## Target maximum zone-centre phonon frequency without LO shift within crystals of space group Pmm2

Candidates are calculated one after another until one has a maximum zone-centre phonon frequency without LO shift of 146.51 cm⁻¹, within 20.00 cm⁻¹. The pool holds 10 crystals of space group Pmm2. The method is PET-OMAD-S in UPET.

The mean atomic mass of each candidate is already known. The table lists it.

```
candidate,mean atomic mass (u)
Ti3WSi2Ge2,66
Ba2GaPO6,47
In3Ag3AuSb,123
Al7GaAs4P4,43
Ga3InSbP3,67
Na2Mg2SeC,31
AlGaBiAs,95
Si5Ge6Pb,65
AlIn3Sb2N2,80
Cd3AsP,89
```

Earlier results for crystals of space group Pmm2 show a trend. Those with a higher mean atomic mass mostly have a lower maximum zone-centre phonon frequency without LO shift. This guides the choice of candidate. The calculation for Ti3WSi2Ge2 comes first. Its maximum zone-centre phonon frequency without LO shift is 405.78 cm⁻¹. The target is lower. Hence AlGaBiAs is tried, whose mean atomic mass is higher at 95 u. Its value is 314.89 cm⁻¹. The value is too high. The search moves to a higher mean atomic mass. For In3Ag3AuSb, with 123 u, the result is 150.03 cm⁻¹. This crystal is the one that was looked for.